# Setting the lattice parameter a of FeAs2 (Pnnm) through adjustment of the share of As replaced by P

This section determines, by PBE calculations in GPAW 26.7.0, the share of As replaced by P that brings the lattice parameter a of FeAs2 (Pnnm) to 5.27 Å with a tolerance of 0.01 Å. The available runs are restricted to 0, 6.25, 12.5 and 25 %.

Run one is made at 6.25 % and gives 5.29 Å. Too high so far. A second run, needed to establish the direction, is made at 0 % and returns 5.32 Å. On a linear estimate from the two most recent runs, the target lies near 10.4 %. A run at 12.5 %, the nearest available setting, gives 5.27 Å. This falls within tolerance, so the search is complete after three runs.